Which of 11 crystals that contain indium has a shear modulus of 19.3 GPa, within 3.0 GPa? The shear modulus is calculated for one candidate at a time with r2SCAN in the unnamed code.

Earlier calculations provide the mean nearest-neighbour distance for every candidate, as shown in the following table.

```
candidate  structure  mean nearest-neighbour distance (Å)
GaInO3           R3c                               1.9737
ScAl2InN4     P4/mmm                               2.1465
In2Ru           Fddd                               2.7888
GaInO3           R32                               2.0260
GaInAg2S4        I-4                               2.3796
CuInS2         I-42d                               2.3557
AlIn2Sb3      C222_1                               2.7326
ScAlIn2N4      P-42m                               2.0023
InBi            Pmmn                               3.1313
Ga3InO6           R3                               1.9495
In2CdSe4         I-4                               2.6150
```

Earlier results for crystals that contain indium show that those with a larger mean nearest-neighbour distance mostly have a lower shear modulus. The next candidate is chosen with this in mind.

The first candidate is GaInO3 (R32), with a calculated shear modulus of 81.2 GPa. Since the value is too high, a candidate with a larger mean nearest-neighbour distance is chosen next. This is In2CdSe4, whose mean nearest-neighbour distance is 2.6150 Å, and its result is 15.6 GPa. Since the value is too low, a candidate with a smaller mean nearest-neighbour distance is chosen next. This is GaInAg2S4, whose mean nearest-neighbour distance is 2.3796 Å, and its result is 17.3 GPa. With this result inside the tolerance, the crystal is identified, and the workflow stops after three runs.